## Worked example: searching crystals of space group R3m for a given band gap

The task is to find, among 11 crystals of space group R3m, a crystal whose band gap is 0.40 eV within 0.05 eV. Each candidate is computed in turn with revTPSS in VASP. The crystal structures used here had previously been relaxed with PBE.

For every candidate, the mean atomic mass is known in advance:

\begin{tabular}{lr}
\hline
candidate & mean atomic mass (u) \\
\hline
Zn3GaInO6 & 43.33 \\
BaHfCCl & 90.82 \\
BaHfGeCl & 105.98 \\
InAlSb2 & 96.33 \\
Ga3InP4 & 55.99 \\
CoCu3N & 52.72 \\
ScAlMgO4 & 22.89 \\
GaBAs2 & 57.59 \\
Cu3Ag3Sn2 & 93.96 \\
Mg2ZnCdO4 & 36.30 \\
BaHfSiCl & 94.84 \\
\hline
\end{tabular}

Among crystals of space group R3m, earlier results show that the band gap is mostly smaller where the mean atomic mass is higher. This rule guides the search.

The first candidate is BaHfGeCl, whose band gap comes out as 0.00 eV. Too low, then. Next is InAlSb2, whose mean atomic mass of 96.33 u is lower, and it yields 0.41 eV. This is the crystal we were looking for, so the search ends.